## Finding a crystal with a given minimum direct gap among crystals that contain selenium

The question is which of 13 crystals that contain selenium reaches a minimum direct gap of 2.15 eV, to within 0.10 eV. Each candidate is calculated separately with PBE0, using VASP.

From earlier calculations, the volume per atom of every candidate is already known:

| candidate | volume per atom (Å³) |
|---|---|
| Pb4TeSe3 (Cmmm) | 30.53 |
| Bi2SeO2 (I4/mmm) | 18.39 |
| Ga4GeSb2Se (I-42m) | 26.41 |
| CdAgAuSiSe4 (I-4) | 25.55 |
| AlAu2BSe4 (I-4) | 21.42 |
| LiCdAgSiSe4 (I-4) | 24.82 |
| NaMg2AlSe4 (I-42m) | 26.39 |
| Na2AlBSe4 (I-4) | 22.92 |
| CdCuAgSiSe4 (I-4) | 24.17 |
| Sb2SeO2 (I4/mmm) | 16.60 |
| Al4GeSb2Se (I-42m) | 26.47 |
| LiMg2AlSe4 (I-42m) | 24.74 |
| In4GeSb2Se (I-42m) | 32.22 |

For crystals that contain selenium, earlier results give a useful rule: when the volume per atom is larger, the minimum direct gap is mostly smaller. The choice below follows this rule.

First, Na2AlBSe4 is calculated. The result is a minimum direct gap of 4.35 eV.

The result is above the target. The next choice is a crystal with a larger volume per atom: Pb4TeSe3, at 30.53 Å³. It gives 1.24 eV.

Linear estimate: a volume per atom of about 28.30 Å³. Nearest candidate left: Al4GeSb2Se, with 26.47 Å³. Result: 1.97 eV.

Linear estimate from the last two results: volume per atom about 25.47 Å³. The nearest remaining candidate, CdAgAuSiSe4 at 25.55 Å³, gives 1.60 eV.

Against the expected tendency, CdAgAuSiSe4 moved the result away from the target. The volume per atom alone does not determine the outcome. The search goes on. To raise the result, we choose a smaller volume per atom. The candidate CdCuAgSiSe4 (24.17 Å³) gives 2.05 eV.

No further crystals need to be checked, because this result is within the tolerance. This crystal is the one that was looked for.